One of 13 crystals that contain yttrium is wanted with a density of 5.285 g/cm³, within 0.100 g/cm³. Candidates are calculated one at a time with r2SCAN, using the unnamed code.

Each candidate comes with a known mean atomic mass, collected in the table below.

| candidate | structure | mean atomic mass (u) |
|---|---|---|
| YMgGaSnN4 | Pm | 44.7 |
| YPtGe | half-Heusler | 118.9 |
| Y3InN4 | Pm-3m | 54.7 |
| Y2BiSb3Br2O8 | I4mm | 65.0 |
| Y2Ge2O7 | C2/m | 39.6 |
| YSc2InN4 | R3m | 43.7 |
| YNbInC | P6_3mc | 77.2 |
| Y3In2N5 | R-3m | 56.6 |
| YAl3N4 | Pm-3m | 28.2 |
| YAgGe | P-62m | 89.8 |
| Y3Zn2Pd | P4/mmm | 84.0 |
| YAlO3 | Pnma | 32.8 |
| CaLiY6 | P-6m2 | 72.6 |

In earlier calculations on crystals that contain yttrium, a higher mean atomic mass has mostly been accompanied by a higher density, which gives the search a sensible direction.

The calculation begins with YSc2InN4 and returns 5.811 g/cm³. That is too high, so the next candidate should have a lower mean atomic mass: YAlO3, with 32.8 u. It gives 5.349 g/cm³. That is within the tolerance, so this crystal is the one the search was looking for, found after two runs.